For Si3N4 (I-43d), we look for the biaxial strain in the (111) plane that gives a density of 3.59 g/cm³ within 0.01 g/cm³. The density is calculated with PBEsol, using VASP. Only the following settings can be used in a run: -2.4, -1.2, 0, +1.2 and +2.4 %.

We start at 0 %. The result is 3.46 g/cm³. At this point the result is too low. It is known that stretching a crystal usually lowers its density. Applying this, the next setting is −2.4 %, and the run gives 3.59 g/cm³. The result meets the target of 3.59 g/cm³ within the tolerance. The search stops here.